For CeO2 (fluorite), the question is at which pressure the lattice parameter a reaches 5.3796 Å, within 0.0030 Å. Calculations with PBEsol in VASP 6.6.1 answer it one run at a time. It helps to keep in mind that the calculations cover just 0, 2, 4 and 6 GPa, and nothing beyond these settings.

Starting at 0 GPa, the calculation returns 5.3978 Å.

The value so far is too high. Since pressure usually shortens the lattice parameters, the next setting to try is 2 GPa, on the side this points to. It gives 5.3796 Å. The value now falls within the accepted range around the target, so the search is complete after two runs.